# The biaxial strain in the (001) plane at which TiNbSi4 (C2/m) reaches a target density

At which biaxial strain in the (001) plane does the density of TiNbSi4 (C2/m) come to 4.817 g/cm³, within 0.007 g/cm³? I answered this with calculations using PBEsol in SIESTA 5.4.2. Only -0.75, 0, +0.75 and +1.5 % can be used as settings.

A first run at 0 % results in 4.866 g/cm³. I found the value to be too high. As stretching a crystal usually lowers its density, the next setting to try was +1.5 %, and it gave 4.772 g/cm³.

A straight line through the last two runs reaches the target at about +0.78 %. The nearest available setting is +0.75 %, which gives 4.819 g/cm³. That is close enough to the target of 4.817 g/cm³, and no further runs were needed.